**Screening of crystals of three elements for density**

Which of 12 crystals of three elements has a density of 7.981 g/cm³, within 0.200 g/cm³? The density is calculated for one candidate at a time with MACE-MPA-0 in MACE 0.3.16.

Known values of mean atomic mass for the candidates are as follows.

```
candidate     structure  mean atomic mass (u)
TiNbRh4           F-43m                 92.07
ZnCd3O4           P-43m                 58.33
Al5GaN6              Cm                 24.06
Ni2AgGe         Heusler                 74.47
ScAlAu     half-Heusler                 89.64
TiAlRu             I4mm                 58.64
Ca3PbSe4           Pmmm                 80.41
Hf2VN3            P-3m1                 74.99
V2FeMo          Heusler                 63.42
NiSbSe            P2_13                 86.47
Zr3Si2O10          C2/m                 32.66
Al5BN6             P3m1                 19.15
```

In earlier results for crystals of three elements, those with a higher mean atomic mass mostly showed a higher density. Candidates are chosen with this in mind.

The first candidate, ZnCd3O4, gives a density of 6.168 g/cm³. Since the value is too low, Hf2VN3 follows, with its higher mean atomic mass of 74.99 u. The result is 11.612 g/cm³. The last two results, joined by a straight line, point to a mean atomic mass near 63.88 u. Among those left, V2FeMo at 63.42 u is closest, and it gives 7.949 g/cm³. This meets the target of 7.981 g/cm³ within the tolerance, so the crystal is the one looked for.